The aim is to find the biaxial strain in the (001) plane at which the mean nearest-neighbour distance of Ti2VMn2Zn3 (Amm2) reaches 2.5932 Å, within 0.0010 Å. This is determined with MACE-MPA-0 calculations in MACE 0.3.16. Runs are available at 0, +1, +2 and +3 % and at no intermediate or further settings.

The first run, at +2 %, gives 2.5862 Å.

So far the result is too low. From physics, stretching a crystal usually moves its atoms apart. Accordingly, +3 % was run next, and it gave 2.5938 Å. Since this is close enough to 2.5932 Å, the search is complete.